Searching crystals that contain oxygen for a crystal with the effective electron mass I need

Out of 9 crystals that contain oxygen, which one has an effective electron mass of 0.35 mₑ within 0.05 mₑ? Candidates are calculated one at a time with PBE in ABINIT to answer this.

Earlier calculations already give the band gap for every candidate, as listed here:

| candidate | structure | band gap (eV) |
|---|---|---|
| YPO4 | I4_1/amd | 5.91 |
| Ba2SrZr3O9 | P4/mmm | 3.20 |
| KAlGeO4 | P6_3 | 3.78 |
| Mg2TiSiO6 | R3 | 3.42 |
| Al3GaO6 | Pm | 3.19 |
| ScNbO4 | Cmmm | 2.12 |
| Li2GaInO4 | P-3m1 | 2.06 |
| Na3LiC2O6 | Cm | 3.85 |
| ZrHfO4 | P2_1/m | 4.26 |

For crystals that contain oxygen, earlier results show that the effective electron mass is mostly larger where the band gap is larger, so the search follows that trend. Starting with Ba2SrZr3O9, the calculation gives 0.51 mₑ. The result is too high, so a crystal whose band gap is smaller comes next. That is Al3GaO6 (3.19 eV), which gives 0.34 mₑ. This is the one we were after, which ends the search after two runs.